This section searches 9 crystals of three elements for one whose mean nearest-neighbour distance equals 2.311 Å, allowing a deviation of 0.040 Å. Each candidate is calculated separately in the unnamed code with HSE06.

The table below gives the mean atomic mass of the candidates, known before the search begins.

| candidate | mean atomic mass (u) |
|---|---|
| Pt4SiGe (P4/mmm) | 146.84 |
| ScB3N4 (P-43m) | 16.68 |
| La3YO6 (Cm) | 60.16 |
| Ni2BC (Amm2) | 35.05 |
| Cu4PdSn (C2) | 79.89 |
| AlCuPd2 (Pmma) | 75.84 |
| Ba4SrO5 (I4/m) | 71.69 |
| MgGeSe3 (R-3) | 66.77 |
| MgHgTe2 (I-42d) | 120.02 |

As earlier results for crystals of three elements show, those with a higher mean atomic mass mostly have a larger mean nearest-neighbour distance as well, and this relationship informs the order in which candidates are examined. The search begins with Ni2BC, for which the calculation gives 1.795 Å. The result is below the target, which points to a crystal with a higher mean atomic mass. For Cu4PdSn, with a mean atomic mass of 79.89 u, the value obtained is 2.671 Å. Drawing a straight line through the two most recent results, the target corresponds to a mean atomic mass of roughly 61.46 u. Among the candidates left, La3YO6, with 60.16 u, lies closest, and its calculation gives 2.336 Å. This crystal is therefore the one that was sought, and the search ends after three runs.